The task is to find which of 10 crystals of space group Pmma comes to a formation energy of -0.4286 eV/atom, allowing 0.1000 eV/atom. The candidates are calculated with PBEsol in CP2K, one at a time. The table below lists the volume per atom of each candidate, taken from earlier calculations.

| candidate | volume per atom (Å³) |
|---|---|
| BaSrZr2O6 | 14.48 |
| SnSiO4 | 22.66 |
| SiGeO4 | 19.24 |
| AgAu3Sn4 | 23.37 |
| IrMo | 14.60 |
| MnCrTe2 | 22.08 |
| SiGe | 21.90 |
| HfSiO4 | 22.69 |
| SrCaGe2O6 | 11.14 |
| GeSn | 30.18 |

Earlier results for crystals of space group Pmma show that those with a larger volume per atom mostly also have a higher formation energy. This was used to guide the choice of candidates.

The first candidate is HfSiO4, and its formation energy comes out as -3.0157 eV/atom.

The result lies below the target, so GeSn is tried next, as its volume per atom is larger (30.18 Å³). It gives 0.0678 eV/atom.

The value is too high. The next choice is therefore AgAu3Sn4, which has a smaller volume per atom of 23.37 Å³, and its result is -0.1216 eV/atom.

At this point the search has to end. The results so far, read together with the rule we followed, point to a volume per atom somewhere between 22.69 Å³ and 23.37 Å³, but there is no candidate left to try in that interval. Of the three runs, the one for AgAu3Sn4 came nearest, giving -0.1216 eV/atom.